Mean nearest-neighbour distance of NbAlO4 (P-4m2) as a function of pressure

We look for the pressure that brings the mean nearest-neighbour distance of NbAlO4 (P-4m2) to 1.891 Å. A deviation of 0.001 Å is allowed. The method is PET-OMAD-S, in UPET. The choice of setting is limited to 0, 5, 10 and 20 GPa.

At 20 GPa, the first run gives 1.873 Å. The current value is too low. Physics tells us that pressure usually brings the atoms closer together. This points to 10 GPa, which gives 1.885 Å. A straight line through the last two runs reaches the target at about 5.0 GPa. The nearest available setting is 5 GPa. It gives 1.891 Å. This meets the target 1.891 Å. No further runs are needed.